Calculations with r2SCAN+rVV10 in VASP 6.6.1 determine the share of Co replaced by Ir at which the maximum atomic spin moment of MnCoSi (Pnma) comes to 3.44 μB, within 0.03 μB. The structures used here are those relaxed with LDA. Runs can be performed at 0, 25, 50, 75 and 100 % and at no other setting.

First run: 0 %, with 3.10 μB. With the first run at an extreme setting giving too low a value, the search can continue on one side only. It continues with 50 %, which gives 3.42 μB. This meets the target within the tolerance, and no further runs are needed.